The question is which of 12 crystals that contain niobium has a formation energy within 0.0500 eV/atom of −1.2559 eV/atom. Calculations with PBEsol in SIESTA are made for one candidate after another.

The mean nearest-neighbour distance of each candidate is known from earlier calculations. The following table lists these values.

```json
[
  {"candidate": "Nb3Au (Pm-3n)", "mean nearest-neighbour distance (Å)": 2.6687},
  {"candidate": "Hf2Nb4B3C2 (C2)", "mean nearest-neighbour distance (Å)": 2.2217},
  {"candidate": "TaNbSi2 (R-3m)", "mean nearest-neighbour distance (Å)": 2.5520},
  {"candidate": "Nb4W3 (R3m)", "mean nearest-neighbour distance (Å)": 2.7393},
  {"candidate": "Nb6As5P (P-62m)", "mean nearest-neighbour distance (Å)": 2.5834},
  {"candidate": "Sr2NbBiTe6 (P-3m1)", "mean nearest-neighbour distance (Å)": 2.9767},
  {"candidate": "NbPt (Pmma)", "mean nearest-neighbour distance (Å)": 2.7762},
  {"candidate": "Nb2S5 (I4/mmm)", "mean nearest-neighbour distance (Å)": 2.3117},
  {"candidate": "NbW3Si7Ge (I4mm)", "mean nearest-neighbour distance (Å)": 2.6270},
  {"candidate": "K2NaNb3S9 (P3m1)", "mean nearest-neighbour distance (Å)": 2.4975},
  {"candidate": "Na2NbAuO4 (P-6m2)", "mean nearest-neighbour distance (Å)": 2.0573},
  {"candidate": "Nb5CN4 (R-3m)", "mean nearest-neighbour distance (Å)": 2.1884}
]
```

Earlier results for crystals that contain niobium point to a relation between mean nearest-neighbour distance and formation energy. A larger mean nearest-neighbour distance mostly comes with a higher formation energy. The search is guided by this relation.

Beginning with Nb2S5, the calculated formation energy is −0.5989 eV/atom. Since the result is too high, Nb5CN4 is chosen next for its smaller mean nearest-neighbour distance of 2.1884 Å. It yields −1.2727 eV/atom. The result meets the target of −1.2559 eV/atom within the tolerance. This crystal is the one sought, and the search ends after two runs.